At which biaxial strain in the (001) plane does the volume per atom of MnCoAs4 (P2/m) come to 14.780 Å³, within 0.050 Å³? This is answered with calculations using PBEsol in VASP. The choice is limited to -2, -1, 0, +1 and +2 %, because runs were possible only at these settings.

We start at 0 %, which gives 14.996 Å³. Up to this point the value was too high. It is known that stretching a crystal usually gives it more volume, so the search moved to −1 % and obtained 14.753 Å³. The result lies close enough to 14.780 Å³ to count as a match, and the search stopped here. Exactly 14.780 Å³ would lie at about −0.89 %, based on interpolation between the runs.